## C (diamond): solving for the shear strain between [110] and [001] at a wanted mean nearest-neighbour distance

Calculations with PBEsol in VASP 6.6.1 were used to find the shear strain between [110] and [001] at which the mean nearest-neighbour distance of C (diamond) is 1.5077 Å, within 0.0020 Å. Only 0, +1.8, +3.6 and +5.4 % can be run, and nothing in between.

First run, at +1.8 %: 1.5288 Å.

Above the target, and one run cannot tell which way to move. At +5.4 %: 1.5070 Å. This meets the target within the tolerance. Total: two runs.